Adjusting biaxial strain in the (001) plane to reach a target mean nearest-neighbour distance in Cu2SiS3 (Cmc2_1)

Target for this search: a mean nearest-neighbour distance of 2.1678 Å for Cu2SiS3 (Cmc2_1), within 0.0010 Å, set by choosing the biaxial strain in the (001) plane. The runs are done with HSE06 in the unnamed code. At present, the calculations can be carried out at -3, -2, -1 and 0 % only.

Starting at 0 %, the calculation gives 2.1746 Å. Our value at this stage is too high, and stretching a crystal usually moves its atoms apart. The next setting is therefore -2 %, with a result of 2.1604 Å. Next, -1 % is chosen as the setting nearest to -1.0 %, where a straight line through the last two runs meets the target. It gives 2.1676 Å. The search is complete after three runs, since the value meets the tolerance.